This section looks for one among 9 crystals of space group P-4m2 that contain chlorine with a band gap of 1.1 eV, within 0.1 eV. Candidates are calculated one at a time with PBEsol in the unnamed code. The table below lists the formation energy of each candidate. These values come from earlier calculations.

```
candidate     formation energy (eV/atom)
Y2I2NCl                           -1.177
Cs3TlSn2Cl12                      -1.471
Cs2Pb2Br3Cl3                      -1.472
Bi2SCl2O                          -0.807
La2I2NCl                          -1.419
Bi2SeCl2O                         -0.669
Bi2TeCl2O                         -0.427
Bi2I2NCl                           0.267
CsTl3Sn2Cl12                      -1.198
```

For crystals of space group P-4m2 that contain chlorine, a higher formation energy mostly goes with a smaller band gap. The search uses this as a guide.

The first calculation is for CsTl3Sn2Cl12. Its band gap is 2.3 eV. This lies above the target. A crystal with a higher formation energy is tried next: Bi2TeCl2O, at -0.427 eV/atom. The result is 0.3 eV. By a linear estimate, the target needs a formation energy of about -0.735 eV/atom. Among the remaining crystals, Bi2SeCl2O is closest (-0.669 eV/atom). It gives 0.8 eV. A straight line through the last two results puts the target at a formation energy of about -0.814 eV/atom. Of the candidates left, Bi2SCl2O comes nearest, at -0.807 eV/atom. It gives 1.1 eV. This crystal fits. Four runs were made in all.